Searching crystals that contain tantalum for a wanted Debye temperature

The aim is to find, among 13 crystals that contain tantalum, one with a Debye temperature of 285.63 K, within 10.00 K. We calculate the Debye temperature for one candidate at a time with MACE-MPA-0 in MACE.

The candidates and their known values of mean atomic mass are listed below.

| candidate | mean atomic mass (u) |
|---|---|
| Ta2Nb4C3 (C2/m) | 85.5 |
| TiTa2Co8Mo (P3m1) | 81.4 |
| TaNb2C3 (Immm) | 67.1 |
| Lu2TaNbO8 (P2) | 62.6 |
| TaNb7C8 (Fmm2) | 58.0 |
| TaCo2Ag (P4/mmm) | 101.7 |
| Y2TaNbO8 (P1) | 48.3 |
| Ta5Nb (R-3m) | 166.3 |
| HfTaN (P4/nmm) | 124.5 |
| TaB2 (P6_3/mmc) | 67.5 |
| CsLiTa2O6 (Fm-3m) | 59.8 |
| YTaN2 (P6_3/mmc) | 74.5 |
| Ca2TiTaO6 (Fm-3m) | 40.5 |

Since earlier results for crystals that contain tantalum show a higher mean atomic mass mostly going with a lower Debye temperature, the search follows that pattern when choosing candidates.

The first candidate is TaB2, with a Debye temperature of 698.67 K.

Since that is too high, we pick Ta5Nb, whose mean atomic mass is higher at 166.3 u. Its result is 268.13 K.

That is too low, so next comes a crystal with a lower mean atomic mass: HfTaN, at 124.5 u. It gives 287.06 K.

So this is the crystal we were looking for.